For MoP (WC type), the pressure that gives a Young's modulus of 388.6 GPa, within 2.0 GPa, is sought here with PBEsol in VASP 6.6.1. The accessible settings are limited to 0, 2, 4, 6 and 8 GPa, and no intermediate values can be run.

Starting at 0 GPa, the result is 363.3 GPa. With the first run at the end of the available range and its result too low, all remaining candidates lie on one side. 2 GPa is tried next and gives 372.3 GPa.

Next, a linear estimate through the last two runs gives about 5.6 GPa, so the run is made at 6 GPa, the nearest available. It gives 389.6 GPa. This meets the target of 388.6 GPa within the tolerance, and no further runs are needed after three runs.